### Dependence of the lattice parameter b of Ni4Pd (R-3m) on share of Pd replaced by Pt

The question is which share of Pd replaced by Pt gives Ni4Pd (R-3m) a lattice parameter b of 2.568 Å, allowing 0.001 Å. It is settled by EAM calculations in LAMMPS. Runs exist for 0, 33.3, 66.7 and 100 % only.

A first calculation at 100 % returns 2.555 Å. Too low a value at the very first setting, which lies at one end of the range, leaves settings on one side only. Of these, 33.3 % is tried next and gives 2.564 Å. On a straight line through the previous two results the target falls at about 4 %. Running at 0 %, the nearest setting, gives 2.567 Å. The search is complete after three runs, since the result lies within the tolerance.